The aim here is to find the strain along [100] under uniaxial stress at which Al2Ru (Fddd) has a maximum zone-centre phonon frequency without LO shift of 469 cm⁻¹, within 1 cm⁻¹. The maximum zone-centre phonon frequency without LO shift was calculated with r2SCAN in VASP 6.6.1. The setting can take only the values -2, -1, 0, +1 and +2 %, and no other values were available for the calculations.

The search begins at -2 %, with a result of 486 cm⁻¹.

Because the first run was made at an extreme setting and its value came out too high, the search can move in one direction only. With -1 %, the result is 482 cm⁻¹.

Fitting a straight line to the last two points gives an estimate of about +2.2 %. The next run is at the nearest available setting, +2 %, and gives 468 cm⁻¹.

This is within the tolerance of the target, and the search ends here.